### Electron affinity across films with (010) faces that contain selenium: locating a match

Task: among 11 films with (010) faces that contain selenium, find one with an electron affinity of 4.625 eV, within 0.060 eV. The electron affinity is calculated one candidate at a time with r2SCAN in VASP.

The band gap of every candidate is known from earlier calculations and listed below.

```
candidate         crystal structure    film  band gap (eV)
Pb3TeSe2(010)                  C2/c  13.2 Å          1.012
RuPSe(010)                   P2_1/c   5.9 Å          0.345
Zn2BeSeS2(010)                 Imm2  16.7 Å          3.183
TlAgSe(010)                    Pnma  11.5 Å          1.364
InCuSeS(010)                     Cc   8.0 Å          0.937
AgSbSe(010)                    Pnma   4.3 Å          0.520
Lu2Se3(010)                    Immm   8.3 Å          1.891
Tl3AsSe2S(010)                   Cm   9.6 Å          1.605
Pb3Se2S(010)                   Immm  12.1 Å          1.480
Ag4TeSe(010)                     Pc   4.3 Å          1.573
Sc2Ge2Te4Se(010)                 Cm   8.6 Å          1.133
```

For films with (010) faces that contain selenium, a larger band gap has mostly come with a smaller electron affinity in earlier results, and the choice uses this.

To begin, Pb3TeSe2(010) was calculated. It gives 3.860 eV. Too low. A crystal with a smaller band gap comes next: RuPSe(010), at 0.345 eV. It gives 4.718 eV. Linear estimate from the last two results: a band gap near 0.417 eV. Of the remaining candidates, AgSbSe(010), at 0.520 eV, comes nearest. Result: 4.622 eV. This is the crystal that was looked for.